Finding a target maximum zone-centre phonon frequency without LO shift among crystals of three elements

One candidate at a time, the maximum zone-centre phonon frequency without LO shift of 11 crystals of three elements is calculated with PBE+D3(BJ) in the unnamed plane-wave code until one comes to 758.46 cm⁻¹, within 10.00 cm⁻¹.

The volume per atom of each candidate is known from previous calculations:

| candidate | structure | volume per atom (Å³) |
|---|---|---|
| TiPbN2 | P3m1 | 17.06 |
| CaCdCl4 | P2/m | 26.28 |
| TaWS4 | P-3m1 | 18.12 |
| ScVCl8 | P2 | 24.90 |
| PtSnS4 | C2/m | 20.48 |
| HfPtTe4 | P2/m | 27.06 |
| Cd2BrCl3 | P3m1 | 26.03 |
| WSnS4 | P-3m1 | 19.58 |
| ZrHfBr8 | P2 | 32.33 |
| YNbSe4 | P-6m2 | 23.87 |
| AgSbBr4 | P3m1 | 31.13 |

Earlier results for crystals of three elements show that those with a larger volume per atom mostly have a lower maximum zone-centre phonon frequency without LO shift. This guides the choice. Starting with HfPtTe4 gives a maximum zone-centre phonon frequency without LO shift of 169.80 cm⁻¹. The value is below the target, so TiPbN2 comes next. Its volume per atom, 17.06 Å³, is smaller, and its result is 759.39 cm⁻¹. With 759.39 cm⁻¹, TiPbN2 meets the target after two runs.